A wanted minimum direct gap and where to find it among crystals of space group P-42_1m

The question is which of 9 crystals of space group P-42_1m has a minimum direct gap of 5.55 eV within 0.10 eV. To answer it, we calculate the minimum direct gap with PBE0@PBE in GPAW, taking the candidates one by one. The crystal structures used here had been relaxed beforehand with PBEsol. As a guide, the following table gives the known mean atomic mass of each candidate.

| candidate | mean atomic mass (u) |
|---|---|
| MgAs2O6 | 30.02 |
| HfGeO4 | 52.52 |
| ZrSiO4 | 30.55 |
| GeSnO4 | 42.56 |
| SnSiO4 | 35.13 |
| SiGeO4 | 27.45 |
| Y2Si3N4O3 | 30.51 |
| MgTaNbO6 | 43.79 |
| YAgTe2 | 112.99 |

Since earlier results for crystals of space group P-42_1m mostly pair a higher mean atomic mass with a smaller minimum direct gap, we can use the mean atomic mass to steer the search among these candidates.

For the first candidate, SiGeO4, the minimum direct gap comes to 5.72 eV.

As the last result is too high, we pick Y2Si3N4O3, whose mean atomic mass of 30.51 u is higher, and find 5.63 eV.

The result lies close enough to the target of 5.55 eV, and this crystal is therefore the one sought.